**Dependence of the density of PbO2 (Pa-3) on biaxial strain in the (001) plane**

The question addressed here is at which biaxial strain in the (001) plane the density of PbO2 (Pa-3) reaches 9.847 g/cm³, within 0.010 g/cm³. It is answered by MACE-MPA-0 calculations in MACE. Runs can be performed at -1, -0.5, 0, +0.5 and +1 % and at no other settings.

The first run, at 0 %, gives 9.747 g/cm³. The current value is too low. It is known that stretching a crystal usually lowers its density. The search therefore moves to -1 %, which yields 9.848 g/cm³. With this result inside the tolerance, the search ends.